For LiSiBO4 (I-4), an isotopically pure lattice thermal conductivity at 300 K of 38 W/(m K) is targeted, with a tolerance of 1 W/(m K). The pressure is varied, and each setting is calculated with PET-OMat-S in UPET. The calculations are available only at the following settings: 0, 5, 10 and 15 GPa.

The search begins at 0 GPa, which gives 21 W/(m K). The first run was made at an extreme setting. Its result was too low. This left only the settings on one side as candidates. The next choice was 10 GPa, which gave 36 W/(m K). The direction was correct, but the step was too short. At 15 GPa, the result is 39 W/(m K). With this result, the target of 38 W/(m K) is met within the tolerance. The search is complete. Interpolation between the calculated points gives about 13.33 GPa for exactly 38 W/(m K).